## Finding the shear strain between [11-20] and [1-100] at which Ru (hcp) reaches a target Drude plasma energy

The Drude plasma energy of Ru (hcp) is to reach 8.66 eV, within 0.01 eV, by a suitable choice of shear strain between [11-20] and [1-100]. Calculations with PBE in VASP 6.6.1 find it. Runs are possible only at 0, +2.25, +4.5 and +6.75 %.

We begin at +4.5 % and obtain 8.64 eV.

The value is below the target, but one point gives no direction. A second run at +2.25 % gives 8.67 eV.

The result meets the target 8.66 eV within the tolerance, so no further run is needed.

Exactly 8.66 eV would lie at about +3.00 %, by interpolation between the runs.